This workflow searches for the biaxial strain in the (0001) plane that brings the in-plane stress of CrAgS2 (R3m) to −2.232 GPa (tolerance 0.200 GPa). Each run is a PET-OMat-S calculation in UPET 0.3.1. Calculations can be carried out only at -2, -1, +1 and +2 %, so any answer is restricted to these settings.

At +2 %, the initial run yields 2.112 GPa. Because more stretching needs more tensile stress and the current value is too high, the workflow selects +1 % as the next setting. It returns 1.066 GPa. A straight line through the last two runs reaches the target at about −2.2 %. The nearest available setting is −2 %, which gives −2.329 GPa. This lies within the tolerance, so the search ends.